Here I determine the biaxial strain in the (001) plane at which SrCoO3 (cubic perovskite) reaches a volume per atom of 11.10 Å³, within 0.01 Å³, by calculation with PBE in VASP 6.6.1. I can only carry out calculations at -2.4, -1.6, -0.8 and 0 % and at no other setting.

The first run, at 0 %, gives 11.28 Å³. With the value too high, I use the fact that stretching a crystal usually gives it more volume and pick −0.8 % next. This gives 11.22 Å³. The straight line through the last two runs crosses the target at about −2.40 %. I therefore calculate at −2.4 %, the nearest setting, which yields 11.11 Å³. This satisfies the tolerance, so no further run is needed.